A target mean nearest-neighbour distance of 1.7200 Å, with a tolerance of 0.0007 Å, is set for YTaSi2O8 (I-4m2). The required strain along [100] under uniaxial stress is located by calculations with PBE in CP2K 2026.2. Calculations can be carried out at -2, -1, 0, +1 and +2 % and at no other settings.

At +1 %, a value of 1.7318 Å is obtained in the first run. The value obtained so far is too high. Since stretching a crystal usually moves its atoms apart, −1 % was run next, and 1.7250 Å was obtained. The last two runs, joined by a straight line, point to about −2.5 %. The nearest setting that can be used is −2 %, where 1.7197 Å is found. This is within the tolerance, and the search ends after three runs.